**Tuning the minimum direct gap of SrWO4 (I4_1/a) by biaxial strain in the (110) plane**

Runs with PBEsol in VASP 6.6.1 are used to find the biaxial strain in the (110) plane at which SrWO4 (I4_1/a) reaches a minimum direct gap of 4.30 eV. A deviation of up to 0.01 eV is accepted. Calculations can be done for -3.6, -2.4, -1.2 and 0 % and for no other setting.

We start at 0 %. The result is 4.35 eV. The first run at an extreme setting gave a value that was too high. This leaves settings on one side only. We therefore try -2.4 %. The result is 4.21 eV.

Drawing a straight line through the last two results gives about -0.9 %. The nearest setting we can use is -1.2 %. There the value is 4.30 eV. This falls within the tolerance of the target value, 4.30 eV. The search ends after three runs.